Which of 13 crystals of space group P1 has a mean nearest-neighbour distance of 2.728 Å, within 0.050 Å? Candidates are run in turn with PET-OMat-S in UPET 0.3.1.

The mean atomic mass is already known for all candidates and is listed as follows.

<table>
<tr><th>candidate</th><th>mean atomic mass (u)</th></tr>
<tr><td>Sc2Al6Ga3InP12</td><td>39.5</td></tr>
<tr><td>CsRbSn4Br5Cl5</td><td>79.4</td></tr>
<tr><td>SiPb11</td><td>192.3</td></tr>
<tr><td>Mg4SiGeSn2N8</td><td>34.2</td></tr>
<tr><td>Li6Sb2Se3S3</td><td>44.2</td></tr>
<tr><td>Al2GaInN4</td><td>36.8</td></tr>
<tr><td>MgZn3Si4N8</td><td>27.8</td></tr>
<tr><td>CsSrI3</td><td>120.2</td></tr>
<tr><td>SiP2C</td><td>25.5</td></tr>
<tr><td>Si3Ge5SnPb</td><td>77.3</td></tr>
<tr><td>AlGa3Sb2P6</td><td>55.5</td></tr>
<tr><td>AlGa2InSb4</td><td>96.0</td></tr>
<tr><td>AlGaIn2Sb4</td><td>101.7</td></tr>
</table>

Among crystals of space group P1, a higher mean atomic mass has mostly gone with a larger mean nearest-neighbour distance in earlier results, and the search uses this to choose the next candidate.

Al2GaInN4 is calculated first and gives 1.950 Å.

This is too low, so a crystal with a higher mean atomic mass is next: AlGaIn2Sb4, with 101.7 u. It gives 2.739 Å.

The value agrees with 2.728 Å within tolerance, which identifies this crystal as the one being searched for.